**A screen of crystals that contain zirconium for a given maximum zone-centre phonon frequency without LO shift**

The task is to find a crystal with a maximum zone-centre phonon frequency without LO shift of 524 cm⁻¹, within 20 cm⁻¹. There are 15 crystals that contain zirconium to choose from. We calculate them one by one with SevenNet-0 in SevenNet.

Below is the mean nearest-neighbour distance of each candidate, as found in earlier calculations.

```
candidate      structure  mean nearest-neighbour distance (Å)
ZrMnAlCo           F-43m                               2.6505
MgZrCdGeO6            R3                               1.9921
Sr3ZrRhO7           I4mm                               2.1693
Zr3PtSi4              Pm                               2.5712
BaZrO3            I4/mcm                               2.2963
ZrRuPb2O6         P4/mmm                               2.1856
Zr4Cu4HgGe          Cmmm                               2.6277
ZrNbSi2O8          I-4m2                               1.7284
La2ZrPbO6            R-3                               2.2250
ZrHfCo4Si4          C2/m                               2.3658
NaLaZr2O6           Amm2                               2.1476
ZrHfCu6B            P4mm                               2.3710
Ba4ZrHfPb2O12     P4/mmm                               2.2980
Zr2GeO6             C222                               1.8554
ZrHfSO              P3m1                               2.4208
```

The mean nearest-neighbour distance helps us here. In earlier results for crystals that contain zirconium, crystals with a larger mean nearest-neighbour distance mostly had a lower maximum zone-centre phonon frequency without LO shift.

Our first choice is Zr2GeO6. The calculated maximum zone-centre phonon frequency without LO shift is 943 cm⁻¹. Too high. We need a larger mean nearest-neighbour distance, so we take ZrHfCo4Si4 (2.3658 Å). It gives 461 cm⁻¹. The straight line through the last two results reaches the target at a mean nearest-neighbour distance of about 2.2991 Å, and Ba4ZrHfPb2O12 (2.2980 Å) is closest among those left. It gives 718 cm⁻¹. This search finds no crystal. The results so far suggest a mean nearest-neighbour distance between 2.2980 Å and 2.3658 Å. The rule of the search suggests the same. But no candidate left to try lies in that range. Of all results, ZrHfCo4Si4 came closest, at 461 cm⁻¹.